For Si (diamond), which share of Si replaced by Ge gives a density of 4.713 g/cm³, within 0.100 g/cm³? We answer this with calculations in CP2K, using PBE. The choice of settings is limited to 0, 25, 62.5, 87.5 and 100 %, and no further values can be calculated.

The first run, at 25 %, gives 3.072 g/cm³. The result falls short of the target, but it does not tell us which way to go. A second run at 87.5 % gives 4.712 g/cm³. This is within the tolerance of the target, and the search is complete.